# CsCrP2Se7 (C2): lattice parameter a controlled by pressure

Question: at which pressure does the lattice parameter a of CsCrP2Se7 (C2) reach 9.1102 Å, within 0.0070 Å? Calculations with PET-OMat-S in UPET 0.3.1 answer it. Runs are possible only at the following settings: 0, 0.5, 1, 1.5 and 2 GPa.

The first run, at 0 GPa, gives 9.2495 Å. 0.5 GPa is chosen next, because the value is too high and pressure usually shortens the lattice parameters. It gives 9.2098 Å. The last step went the right way but not far enough. The next run, at 1.5 GPa, gives 9.1240 Å. The step helped but did not reach the target. A run further on, at 2 GPa, yields 9.0909 Å. No setting meets the target. 1.5 GPa and 2 GPa are neighbours whose results bracket 9.1102 Å, but neither lies within the tolerance. The closer is 1.5 GPa, with 9.1240 Å. A straight line between the two reaches 9.1102 Å at about 1.71 GPa.